# Mg2CdHgTe4 (Cm): biaxial strain in the (010) plane required for a given mean nearest-neighbour distance

The biaxial strain in the (010) plane is sought at which the mean nearest-neighbour distance of Mg2CdHgTe4 (Cm) comes to 2.8424 Å, within 0.0020 Å. The mean nearest-neighbour distance is calculated with PBE in Quantum ESPRESSO. Runs can be made only at -1, 0, +1 and +2 %.

First result, at 0 %, is 2.8316 Å.

It is known that stretching a crystal usually moves its atoms apart. With the value too low, the search moves to +1 %, which gives 2.8423 Å. The target is 2.8424 Å, and this result is within the tolerance. Total: two runs.